Which shear strain between [001] and [010] brings the band gap of CuTe2I (P2_1/c) to 1.45 eV? We accept results within 0.01 eV. Each run is done with VASP at the HSE06 level. All calculations start from structures relaxed with r2SCAN+D3(BJ). The list of possible settings is fixed: 0, +2.25, +4.5 and +6.75 %. Runs at other settings are not possible.

At 0 %, the first calculation gives 1.52 eV.

The opening run used one end of the settings. Its value is above what we want. Only the settings on one side can help now. With +4.5 %, the result is 1.45 eV. This value is close enough to the target of 1.45 eV. The search took two runs.